This search looks for the pressure that brings the mean nearest-neighbour distance of NiAs (NiAs type) to 2.3367 Å within 0.0030 Å, using GPAW 26.7.0 with LDA. Only the following settings are available for runs: 0, 5, 10 and 15 GPa.

Our first setting is 5 GPa, which gives 2.3756 Å.

The result so far is too high. Since pressure usually brings the atoms closer together, the next run moves to 15 GPa, which gives 2.3382 Å. The result falls within the tolerance, which completes the search.